### How to set the pressure so that GaInSe2 (R3m) reaches a chosen volume per atom

To find the pressure that brings the volume per atom of GaInSe2 (R3m) to 25.39 Å³ (within 0.20 Å³), I ran a series of r2SCAN+D3(BJ) calculations with the unnamed plane-wave code. Only the following settings are available for the runs: 0, 2, 4 and 6 GPa.

Starting at 6 GPa, the run gives 23.51 Å³. At this point the result is too low. The physics helps here: pressure lowers the volume per atom. So 4 GPa is the sensible next step, and it returns 24.31 Å³. A linear estimate from the last two runs says about 1.3 GPa. So the next run is at 2 GPa, the nearest available, giving 25.33 Å³. That meets the target within the tolerance, and the search ends here.